## Search over pressure for a target density in LiNbO3 (R-3c)

At which pressure does the density of LiNbO3 (R-3c) come to 4.443 g/cm³, within 0.009 g/cm³? Calculations with PET-OMat-S in UPET are used to answer this. Runs are possible at 0, 1.5, 3, 4.5 and 6 GPa only, so the answer has to be one of these settings.

The first run, at 3 GPa, gives 4.530 g/cm³. It is known that pressure raises the density. With the current value too high, this points to 0 GPa, and the result there is 4.439 g/cm³. The run at 0 GPa gives 4.439 g/cm³, which meets the target of 4.443 g/cm³, after two runs in all. Between the runs, an interpolation places the setting for exactly 4.443 g/cm³ near 0.13 GPa.